We look for the pressure at which Sb4Te3Se3 (C2/m) has a density of 6.72 g/cm³, within 0.04 g/cm³, and run MACE-MPA-0+D3(BJ) calculations in MACE 0.3.16 to find it. We can run the calculations only at 0, 1.5, 3 and 6 GPa.

We begin with 0 GPa, which gives 6.27 g/cm³. With the value too low, we turn to 1.5 GPa, because pressure raises the density. This run gives 6.54 g/cm³. Fitting a straight line to the last two runs puts the target near 2.5 GPa. We take 3 GPa, the closest setting, which yields 6.74 g/cm³. That is within the tolerance, so no further runs are needed.

The table gives the full list of runs in the order in which they were made.

| pressure (GPa) | density (g/cm³) |
|---|---|
| 0 | 6.27 |
| 1.5 | 6.54 |
| 3 | 6.74 |